**Finding the volume per atom at which GaN (zinc blende) reached a chosen band gap**

For GaN (zinc blende), the volume per atom was varied to bring the band gap to 2.1 eV, within 0.1 eV. Each run was a PBE+D3(BJ) calculation in VASP 6.6.1. Runs were possible only at the settings 10.757, 11.528, 11.902 and 12.131 Å³, so the calculations were limited to these values.

The first setting tried was 12.131 Å³, and the result was 1.4 eV. Since the first run had been at the end of the available settings and its value was too low, the remaining candidates all lay on one side. Running 11.528 Å³ next gave 1.7 eV. From a straight line through the two most recent runs, the target lay at about 10.72 Å³. The next run was made at 10.757 Å³, the nearest available setting, and gave 2.1 eV. This was within the tolerance of the target, so the search ended.